**Solution: tuning the minimum direct gap of Ba2SO (R-3m) through the biaxial strain in the (0001) plane**

Question: for which biaxial strain in the (0001) plane is the minimum direct gap of Ba2SO (R-3m) equal to 1.93 eV, within 0.01 eV? I settle it with calculations at the PBEsol level in VASP 6.6.1. The settings available to me are -1, 0, +1 and +2 %, and nothing in between.

At 0 % I obtain 1.98 eV. Since the result is too high and a single run shows no direction, I add a run at +2 %. It yields 2.07 eV. I draw a straight line through the last two results. It meets the target near -1.1 %, so I run at -1 %, the closest setting, and get 1.93 eV. At -1 % I obtain 1.93 eV, which is close enough to 1.93 eV. The search took three runs.